Goal: find the pressure at which CoRuSi4 (R-3m) has a lattice parameter a of 3.7214 Å, give or take 0.0020 Å. Method: PBEsol in VASP 6.6.1. Calculations were possible at 0, 1.5, 3, 4.5 and 6 GPa, and at no other settings.

First run at 6 GPa: 3.7029 Å. The value so far is too low. Since pressure usually shortens the lattice parameters, the next run goes to 3 GPa, which gives 3.7216 Å. That meets the target of 3.7214 Å within the tolerance. The search is finished.